**Choice of the strain along [100] under uniaxial stress for a given density of SrZn2Ge2 (I4/mmm)**

This section finds the strain along [100] under uniaxial stress that gives SrZn2Ge2 (I4/mmm) a density of 6.07 g/cm³. The tolerance is 0.01 g/cm³. PBEsol calculations in the unnamed code are used. The choice of setting is limited to -2, -1, 0, +1 and +2 %.

The first run, at 0 %, gives 6.10 g/cm³.

The current result is too high. It is known that stretching a crystal usually lowers its density. This points to +1 %, which gives 6.07 g/cm³.

This is within the tolerance, so the search ends.